**Screening crystals that contain germanium for a chosen reflectance at 589 nm**

Our task is to find, among 12 crystals that contain germanium, a crystal with a reflectance at 589 nm of 31.7 %, within 2.0 %. Each candidate is calculated in turn with PBEsol, using VASP. The following table summarises the band gap for all candidates, as obtained in earlier calculations.

| candidate | structure | band gap (eV) |
|---|---|---|
| MgBe3Ge4P8 | C2 | 0.85 |
| ZnCu2GeS4 | I-4 | 0.65 |
| Ge4Te3Se | Pm | 0.26 |
| CdGeP2 | P-4m2 | 0.00 |
| Li8GeSnO8 | Amm2 | 3.21 |
| Sr2SiGeO6 | Pmma | 1.04 |
| NiIrGe2 | P2_1/c | 0.00 |
| Zn2Cu4SiGeSe8 | Amm2 | 0.00 |
| NiIrGe2 | Pmc2_1 | 0.00 |
| ZrGeO3 | cubic perovskite | 1.38 |
| Zn2GeO4 | I-42d | 1.90 |
| MoGe2 | P6_222 | 0.00 |

For crystals that contain germanium, earlier results suggest that the band gap and the reflectance at 589 nm tend to move in opposite directions: a larger band gap mostly comes with a lower reflectance at 589 nm. This helps us choose among the candidates. For the first candidate, MoGe2, the reflectance at 589 nm comes to 57.8 %. As the last result is too high, we pick ZrGeO3, whose band gap of 1.38 eV is larger, and find 30.9 %. This crystal thus meets the target of 31.7 % within the tolerance, and the search is complete after two runs.